**Screening crystals that contain barium by bulk modulus**

Which of 9 crystals that contain barium has a bulk modulus of 122.9 GPa, within 4.0 GPa? We calculate the bulk modulus with PET-OMat-S in UPET 0.3.1, one candidate at a time. We start from the volume per atom of each candidate, which earlier calculations have already provided:

| candidate | volume per atom (Å³) |
|---|---|
| BaZrPCl (R3m) | 25.8 |
| BaSrHf2Pd4Bi4 (R3m) | 27.2 |
| BaSrPt2AsP (P3m1) | 24.5 |
| BaRuO3 (cubic perovskite) | 13.3 |
| Ba2Sr2TeSe3 (P4/mmm) | 36.3 |
| BaHfBiSb (R3m) | 33.5 |
| Ba2VBiO6 (I4/m) | 15.2 |
| BaFe2AsP (I4mm) | 19.2 |
| BaSrIn4Sb4 (P-3m1) | 36.0 |

In earlier results for crystals that contain barium, the volume per atom and the bulk modulus mostly move in opposite directions, so a larger volume per atom points to a lower bulk modulus. This guides the choice.

We begin with Ba2Sr2TeSe3. Its bulk modulus comes out as 35.5 GPa. Too low. The next choice is Ba2VBiO6, with a smaller volume per atom of 15.2 Å³, and it yields 124.8 GPa. This result meets the tolerance, so this crystal is the one we wanted.